Here 15 crystals of space group I-4 are screened for a band gap of 0.38 eV, within 0.09 eV. The band gap of each candidate is computed separately with WC in SIESTA 5.4.2.

Earlier calculations give the mean nearest-neighbour distance of every candidate. These values are collected in the table below.

| candidate | mean nearest-neighbour distance (Å) |
|---|---|
| MgGa2Te4 | 2.678 |
| Zn2SiSnBi4 | 2.745 |
| Si9Sn | 2.385 |
| MgHgPb2As4 | 2.665 |
| Ga2CdS4 | 2.342 |
| Ga2HgS4 | 2.347 |
| AlGaAg2S4 | 2.335 |
| AlGaAu2S4 | 2.341 |
| AlGaCu2S4 | 2.287 |
| MgCu2SnS4 | 2.333 |
| GaInHgTe4 | 2.716 |
| GeSnSe4 | 2.441 |
| ZnCdSn2Sb4 | 2.728 |
| LiGePO4 | 1.722 |
| InTlAg2S4 | 2.513 |

The choice of candidates rests on earlier results for crystals of space group I-4. In these, the band gap is mostly smaller where the mean nearest-neighbour distance is larger.

1. The first candidate is MgGa2Te4. Its band gap comes out as 1.34 eV.
2. Since the result is too high, Zn2SiSnBi4 is chosen next for its larger mean nearest-neighbour distance of 2.745 Å. It yields 0.00 eV.
3. A straight line through the last two results puts the target at a mean nearest-neighbour distance of about 2.726 Å. Of the crystals left, ZnCdSn2Sb4 comes nearest (2.728 Å) and gives 0.00 eV.
4. Since the result is too low, GaInHgTe4 is chosen next for its smaller mean nearest-neighbour distance of 2.716 Å. It yields 0.32 eV.

The target was 0.38 eV, and this result lies within the tolerance. This crystal is therefore the one that was sought.